The task is to pick, from 16 crystals of space group Cm, a crystal with a band gap of 4.8 eV within 0.2 eV. We calculate the band gap with HSE06 in the unnamed plane-wave code, one candidate at a time. Before these calculations, all structures were relaxed with PBE.

The candidates and their known mean atomic mass are these:

```
candidate    mean atomic mass (u)
Sc3GaInN5                      39
YScGa2N4                       41
Zn5CdO6                        45
Zn2CdO3                        49
In8PN7                         65
Zn4CdSnO6                      49
Zn3Cd4HgSe8                    92
Sc2AlGaN4                      30
Ga6SbAs3P2                     69
Al4SbAs2P                      51
Mg7HgSe2S6                     45
CaZn4CdO6                      43
Al2In6PN7                      54
AlGaO3                         29
LaScTa2O8                      56
AlIn3P2N2                      58
```

Since earlier results for crystals of space group Cm show that a higher mean atomic mass mostly goes with a smaller band gap, this trend serves as a guide in the search. Starting with Mg7HgSe2S6, we obtain 2.8 eV. Being below the target, this points to a lower mean atomic mass, so we try AlGaO3 at 29 u. It yields 4.7 eV. This crystal is the one we were looking for, found after two runs.